## Selection of a crystal with a chosen transverse speed of sound from crystals that contain rubidium

Candidates from a set of 9 crystals that contain rubidium are calculated in turn, with rev-vdW-DF2 in CP2K 2026.2, until one has a transverse speed of sound within 0.1 km/s of 2.0 km/s.

Earlier calculations provide the following volume per atom for the candidates.

```
candidate	structure	volume per atom (Å³)
CsRbCd2Br6	Fm-3m	34.02
RbF	rock salt	22.76
CsRbNaScF6	P4/nmm	16.90
Rb2Sr2I3Cl3	Pmmm	43.79
Rb2Ca2BrCl5	Cmmm	31.70
CsRbPdIBr5	Imm2	33.98
Rb2Ge2I3Cl3	Pmmm	35.89
Rb2Te	antifluorite	51.59
RbCdBr3	cubic perovskite	33.68
```

The choice is guided by earlier results for crystals that contain rubidium. In these, a larger volume per atom mostly accompanies a lower transverse speed of sound.

For the first candidate, CsRbPdIBr5, the calculated transverse speed of sound is 1.2 km/s. A value below the target calls for a smaller volume per atom. The choice is CsRbNaScF6, whose volume per atom is 16.90 Å³, and its result is 2.5 km/s. A linear estimate places the target at a volume per atom of about 23.47 Å³. Among those not yet calculated, RbF comes closest with 22.76 Å³. It yields 2.0 km/s. This crystal is the one sought, and the search ends.